**Locating the biaxial strain in the (11-20) plane at which Si3Ge3N8 (P3) attains a given mean nearest-neighbour distance**

For Si3Ge3N8 (P3), the biaxial strain in the (11-20) plane is sought at which the mean nearest-neighbour distance equals 1.7798 Å to within 0.0009 Å. The calculations employ PBEsol and were run in GPAW. Calculations can be carried out only at the following settings: 0, +1, +2 and +3 %.

The initial run was made at 0 % and produced 1.7681 Å. The value obtained so far is too low. Since stretching a crystal usually moves its atoms apart, the next run was made at +2 %, which gives 1.7799 Å.

The tolerance is met, and the search is accordingly closed. An interpolation between the runs indicates that a value of exactly 1.7798 Å corresponds to roughly +1.98 %.